One candidate at a time, LDA calculations in VASP 6.6.1 give the substitution energy of 16 carbon-doped crystals that contain nitrogen until one reaches 3.704 eV, within 0.100 eV.

Below, the change in volume per atom of each candidate, taken from earlier calculations.

```json
[
  {"candidate": "BN", "crystal structure": "wurtzite", "defect": "C-doped, cell of 36 atoms", "change in volume (%)": 0.795},
  {"candidate": "Si9Ge3N16", "crystal structure": "P1", "defect": "C-doped, cell of 28 atoms", "change in volume (%)": 1.511},
  {"candidate": "InN", "crystal structure": "wurtzite", "defect": "C-doped, cell of 36 atoms", "change in volume (%)": 0.420},
  {"candidate": "HfTaN2", "crystal structure": "P-6m2", "defect": "C-doped, cell of 36 atoms", "change in volume (%)": 0.308},
  {"candidate": "ZnGeN2", "crystal structure": "R3m", "defect": "C-doped, cell of 28 atoms", "change in volume (%)": -0.175},
  {"candidate": "YSc2AlN4", "crystal structure": "Pmmm", "defect": "C-doped, cell of 32 atoms", "change in volume (%)": 0.685},
  {"candidate": "GaInN2", "crystal structure": "P3m1", "defect": "C-doped, +0.75% biaxial strain in the (0001) plane, cell of 36 atoms", "change in volume (%)": 0.555},
  {"candidate": "WMo3N4", "crystal structure": "P-6m2", "defect": "C-doped, cell of 32 atoms", "change in volume (%)": 0.217},
  {"candidate": "Ga2PN", "crystal structure": "P-4m2", "defect": "C-doped, cell of 32 atoms", "change in volume (%)": 0.111},
  {"candidate": "TaNbN2", "crystal structure": "Pmm2", "defect": "C-doped, cell of 32 atoms", "change in volume (%)": 0.259},
  {"candidate": "AlInSbN", "crystal structure": "R3m", "defect": "C-doped, cell of 28 atoms", "change in volume (%)": -0.307},
  {"candidate": "Ga3AlN4", "crystal structure": "P3m1", "defect": "C-doped, cell of 32 atoms", "change in volume (%)": 0.973},
  {"candidate": "Mg2SiGeN4", "crystal structure": "Pc", "defect": "C-doped, cell of 32 atoms", "change in volume (%)": 1.173},
  {"candidate": "AlN", "crystal structure": "wurtzite", "defect": "C-doped, cell of 36 atoms", "change in volume (%)": 0.970},
  {"candidate": "AlGaB2N4", "crystal structure": "P3m1", "defect": "C-doped, cell of 32 atoms", "change in volume (%)": 0.421},
  {"candidate": "Si5GeN8", "crystal structure": "Pm", "defect": "C-doped, cell of 42 atoms", "change in volume (%)": 0.965}
]
```

In earlier results on carbon-doped crystals that contain nitrogen, changes in volume per atom and substitution energies mostly rise together: a larger change in volume per atom, a higher substitution energy. That guides the choice. To begin, C-doped ZnGeN2 was calculated. It gives 1.776 eV. Below target, so C-doped AlGaB2N4 is chosen for its larger change in volume per atom of 0.421 %. It yields 4.141 eV. Joining the last two results by a straight line points to a change in volume per atom of roughly 0.311 %. C-doped HfTaN2 lies nearest with 0.308 % and yields 1.975 eV. Linear estimate from the last two results: a change in volume per atom near 0.398 %. Of the remaining candidates, C-doped InN, at 0.420 %, comes nearest. Result: 3.649 eV. The search ends here, after four runs. This crystal is the one sought.